# Tuning the mean nearest-neighbour distance of WMoTe2S2 (P-6m2) by biaxial strain in the (0001) plane

The search concerns WMoTe2S2 (P-6m2) and asks which biaxial strain in the (0001) plane brings its mean nearest-neighbour distance to 2.562 Å, within 0.001 Å. The answer is obtained from PBE+D3(BJ) calculations in VASP. Calculations are available only at -1.5, -0.75, 0, +0.75 and +1.5 %.

A first calculation at 0 % yields 2.567 Å. So far the result is too high. It is known that stretching a crystal usually moves its atoms apart. The search therefore moves to -1.5 %, and the result there is 2.558 Å.

A linear estimate from the last two runs places the target at about -0.83 %. The run is made at -0.75 %, the nearest available setting, and gives 2.562 Å. With this result inside the tolerance, the search is complete after three runs.